The question was at which biaxial strain in the (001) plane the mean nearest-neighbour distance of TaAl3 (I4/mmm) reaches 2.7598 Å, within 0.0040 Å. We answered it with HISS+SOC calculations in the unnamed code. Runs were only possible at -1, 0, +1 and +2 %.

A first run was made at 0 % and gave 2.7045 Å.
Because stretching a crystal usually moves its atoms apart and the last result was too low, the next setting followed directly: +2 %. Its run gave 2.7588 Å.
This was close enough to 2.7598 Å, which ended the search after two runs.